Locating the thickness of a film with (11-20) faces at which CoCu (WC type) attains a given mean nearest-neighbour distance

Calculations with PBEsol in GPAW are used to locate the thickness of a film with (11-20) faces at which the mean nearest-neighbour distance of CoCu (WC type) reaches 2.3570 Å to within 0.0010 Å. Runs are limited to 4.9, 6.1, 7.4 and 8.6 Å, and no intermediate settings are available.

We begin at 8.6 Å, which gives 2.3771 Å.

At the extreme setting used first, the value was too high. Settings on one side are therefore the only ones left, and 6.1 Å was tried next. It gave 2.3632 Å.

The change was in the right direction but too small, so we move further to 4.9 Å and obtain 2.3570 Å.

This meets the target: at 4.9 Å the value is 2.3570 Å, after three runs in total.